## Selecting from crystals of four elements by band gap

In this example we search 11 crystals of four elements for a band gap of 0.747 eV, allowing 0.100 eV, and we calculate the band gap of one candidate at a time with r2SCAN in VASP. The crystal structures used here had been relaxed beforehand with LDA. The mean atomic mass of each candidate is known beforehand and is listed below.

```json
[
  {"candidate": "AlInAsP", "structure": "R3m", "mean atomic mass (u)": 61.9},
  {"candidate": "ZrGe2SnO6", "structure": "P4/mmm", "mean atomic mass (u)": 45.1},
  {"candidate": "Zn2SiGeP4", "structure": "I-4", "mean atomic mass (u)": 44.4},
  {"candidate": "SnPbTeSe", "structure": "P3m1", "mean atomic mass (u)": 133.1},
  {"candidate": "TaNi3CuW", "structure": "R3m", "mean atomic mass (u)": 100.7},
  {"candidate": "Sr3HfTi2O9", "structure": "P-3m1", "mean atomic mass (u)": 45.4},
  {"candidate": "PdPtSe2S2", "structure": "P2_1/c", "mean atomic mass (u)": 87.3},
  {"candidate": "Ga6Sb2As3P", "structure": "Pmm2", "mean atomic mass (u)": 76.5},
  {"candidate": "MnPdSeO", "structure": "Cm", "mean atomic mass (u)": 64.1},
  {"candidate": "MgGaInO4", "structure": "R3m", "mean atomic mass (u)": 39.0},
  {"candidate": "Si2Ge3Sn2C", "structure": "Cmm2", "mean atomic mass (u)": 65.4}
]
```

Among crystals of four elements, a higher mean atomic mass has mostly gone together with a smaller band gap in earlier results. We use this trend to decide which candidate to try next. Beginning with SnPbTeSe, we find a band gap of 0.448 eV. Since the value is too low, the search turns to a lower mean atomic mass, choosing TaNi3CuW (100.7 u). It gives 0.000 eV. Against the rule of thumb, the result for TaNi3CuW moved away from the target, so the mean atomic mass alone does not settle the matter. We proceed with the next step. To raise the result, a candidate with a lower mean atomic mass is selected: PdPtSe2S2 (87.3 u), giving 0.524 eV. If we draw a straight line through the last two results, the target falls at a mean atomic mass of roughly 81.6 u. The closest remaining candidate is Ga6Sb2As3P, at 76.5 u, which yields 0.755 eV. Since this is within the tolerance of the target, this crystal is the one we were looking for.